Which of the films with (100) faces that contain boron has the wanted maximum atomic spin moment

We search 9 films with (100) faces that contain boron for one with a maximum atomic spin moment of 2.2 μB. A deviation of up to 0.1 μB is accepted. Each candidate is calculated in turn with PBEsol in VASP. For each candidate, earlier calculations provide the density of states near the Fermi level. The table collects these values.

```
candidate,crystal structure,film,DOS within 0.2 eV of the Fermi level (states/eV per atom)
MnFeB2(100),–,"7 Å, Fe at the surface",0.500
Mn2AlB2(100),Cmmm,5.7 Å,0.544
Zr3MnCo2B3C3(100),–,"10 Å, Mn at the surface",0.506
MnCoB2(100),Pmn2_1,6.0 Å,0.501
Fe2B(100),I4/mcm,7.5 Å,0.876
Mn5Fe3Os2B10(100),–,"7 Å, Os at the surface",0.457
Co3B(100),Pnma,7.6 Å,1.010
FeCoB2(100),I-4m2,5.8 Å,0.705
Zr3FeCo2B3C3(100),–,"10 Å, Fe at the surface",0.556
```

Within films with (100) faces that contain boron, crystals with a higher density of states near the Fermi level mostly show a smaller maximum atomic spin moment. This comes from earlier results. It guides which candidate we try.

The search begins with Zr3FeCo2B3C3(100), which gives 2.0 μB. The value lies below the target. So the next candidate should have a lower density of states near the Fermi level. We take Mn5Fe3Os2B10(100), whose density of states near the Fermi level is 0.457 states/eV per atom. The result is 2.8 μB. By a straight line through the last two results, the target lies near a density of states near the Fermi level of 0.531 states/eV per atom. We take Mn2AlB2(100), whose density of states near the Fermi level of 0.544 states/eV per atom is closest among those left. It gives 2.2 μB. The value meets the target of 2.2 μB. The search ends with this crystal.